This section describes a search among 10 crystals that contain indium for a band gap of 2.03 eV, with a tolerance of 0.10 eV. Calculations are performed with HSE06@PBE in GPAW 26.7.0, one candidate at a time. The geometries are those obtained from an earlier relaxation with PBEsol.

Known values of the mean atomic mass for the candidates are collected in the table below.

| candidate | structure | mean atomic mass (u) |
|---|---|---|
| Sr2InPO6 | Fm-3m | 41.7 |
| Zr2InAuO6 | Pmm2 | 59.0 |
| Al5InN6 | P31m | 27.8 |
| InAgTeS | I2_12_12_1 | 95.6 |
| Al2GaInAsP3 | Pm | 50.8 |
| InAgS2 | I-42d | 71.7 |
| AlGa2In2As5 | I-4m2 | 77.1 |
| Ga3In5P8 | C2 | 64.4 |
| GaInAg2Te4 | I-4 | 113.8 |
| AlInAs2 | F-43m | 72.9 |

Among crystals that contain indium, earlier results show that the band gap is mostly smaller where the mean atomic mass is higher. The candidates are chosen with this in mind.

As the first candidate, AlInAs2 is calculated, and its band gap comes out as 1.36 eV. This result is below the target, so a crystal with a lower mean atomic mass is taken next: Zr2InAuO6, whose mean atomic mass is 59.0 u. It gives 2.01 eV. This is within the tolerance around the target of 2.03 eV, so this crystal is the one sought. The search is ended after two runs.